We want to find the share of W replaced by Mo at which WO3 (P2_1/c) has a volume per atom of 13.321 Å³, to within 0.008 Å³. The calculations use PBEsol in Quantum ESPRESSO 7.5. In this set of calculations, runs are possible at 0, 50, 75 and 100 % and nowhere in between.

The first run, at 0 %, gives 13.477 Å³.

We started at the edge of the range and landed too high. From here the search can only go one way, so we try 75 %. This gives 13.356 Å³.

The last two runs, joined by a straight line, point to roughly 97 %. We take 100 %, the nearest option, which gives 13.318 Å³.

This lands close enough to 13.321 Å³, and we stop.

Here are all of these runs together, in the order in which we did them.

```
share replaced (%)	volume per atom (Å³)
0	13.477
75	13.356
100	13.318
```